## Finding a crystal with a chosen mean nearest-neighbour distance among crystals that contain sulfur

In this example we had 16 crystals that contain sulfur and wanted to find one with a mean nearest-neighbour distance of 2.39 Å, within 0.02 Å. We calculated the mean nearest-neighbour distance with PBE in VASP 6.6.1, one candidate at a time.

The table below lists the mean atomic mass of each candidate, which was already known before the search.

| candidate | mean atomic mass (u) |
|---|---|
| Al5CuS8 (F-43m) | 32.50 |
| LaBiS3 (P3m1) | 88.81 |
| Zn3CdTeSe2S (Pmm2) | 78.27 |
| SnPb5Se2S4 (C2/m) | 120.07 |
| HfS2 (I4_1/amd) | 80.87 |
| Mg3Cd3SeS5 (P31m) | 54.12 |
| Hg5Te2Se2S (R3m) | 144.82 |
| Y2MgGeS6 (P-6m2) | 46.71 |
| TiSiSN2 (Cm) | 27.21 |
| HfS2 (Fd-3m) | 80.87 |
| Ba2MnS3 (P-6) | 70.96 |
| Cd5Hg3SeS7 (R3m) | 91.70 |
| NaGaCuS3 (Imm2) | 42.07 |
| Mn2Cu4SiGeS8 (Pm) | 45.08 |
| Na5MnSO2 (P4/mmm) | 25.99 |
| SrRuSO2 (P4/mmm) | 50.55 |

From earlier results we knew that, for crystals that contain sulfur, the mean nearest-neighbour distance mostly rose with the mean atomic mass. So when we needed a larger mean nearest-neighbour distance, we looked at candidates with a higher mean atomic mass.

We started with TiSiSN2. Its mean nearest-neighbour distance was 1.86 Å. This was too low, so next we chose a crystal with a higher mean atomic mass: Cd5Hg3SeS7, whose mean atomic mass is 91.70 u. It gave 2.59 Å. We drew a straight line through the last two results. It reached the target at a mean atomic mass of about 74.03 u, so we took Ba2MnS3, the closest remaining candidate at 70.96 u. It gave 2.58 Å. We were above the target. Following the rule of thumb, we tried Y2MgGeS6, whose mean atomic mass of 46.71 u is lower. The result was 2.53 Å. This was too high, so next we chose a crystal with a lower mean atomic mass: Al5CuS8, whose mean atomic mass is 32.50 u. It gave 2.32 Å. A straight line through the last two results put the target at a mean atomic mass of about 37.24 u. Of the candidates left, NaGaCuS3 came nearest (42.07 u), and it gave 2.38 Å. The value lay within the tolerance, so this crystal was the one, and the search was complete after six runs.